# Screening crystals of space group R3 for a crystal with a given bulk modulus

Suppose we need a crystal with a bulk modulus of 200 GPa, within 5 GPa, from a set of 9 crystals of space group R3. Calculations with PET-OMat-S in UPET 0.3.1 are done for one candidate after another.

For each candidate the volume per atom is already known from earlier calculations. These values are collected below.

| candidate | volume per atom (Å³) |
|---|---|
| Ni3RuSi4 | 11.80 |
| Ir3RuSn4 | 17.79 |
| V2InTlO6 | 25.41 |
| In7As6P | 29.18 |
| Al4Pt3Rh | 14.58 |
| YFeBi2O6 | 14.48 |
| NiAuSn2 | 20.39 |
| In6NiCu2Ag3Au3 | 19.98 |
| Ru4SiC3 | 11.94 |

Earlier results help here. Among crystals of space group R3, those whose volume per atom is larger mostly have a bulk modulus that is lower, and this guides the choice. A first calculation for YFeBi2O6 yields a bulk modulus of 91 GPa. The result is too low. Following the rule of thumb, we pick Ni3RuSi4, which has a smaller volume per atom of 11.80 Å³, and obtain 199 GPa. It matches the target of 200 GPa, and the search stops with this crystal.